Calculations with LDA in GPAW are used to find at which biaxial strain in the (001) plane the maximum zone-centre phonon frequency without LO shift of Ga2Cu (P4/mmm) equals 246 cm⁻¹, within 1 cm⁻¹. Calculations are available only at 0, +1.5, +3 and +4.5 %.

The first run, at 0 %, gives 255 cm⁻¹. At the first setting, which lies at the edge of the range, the value was too high. The search continues on the only side left, with +3 %, and the result is 249 cm⁻¹.

By a linear estimate from the last two runs, the target lies at about +4.5 %. The closest setting that can be used is +4.5 %, and it gives 246 cm⁻¹. Since the value is now within the tolerance, no further runs are needed. The search took three runs in all.